The search looks for the biaxial strain in the (0001) plane that brings the volume per atom of AlGaCu2O4 (P-3m1) to 10.86 Å³ within 0.03 Å³, using MACE-MPA-0 calculations in MACE. Runs are possible only at -3, -2, -1 and 0 %.

At -3 %, the first calculation gives 10.35 Å³. With the value too low, the search moves toward -2 % because stretching a crystal usually gives it more volume. That run gives 10.52 Å³.

The linear estimate from the last two runs is about 0.0 %. The next run uses the nearest available setting, 0 %, and gives 10.86 Å³. That is close enough to 10.86 Å³, and no further runs are made.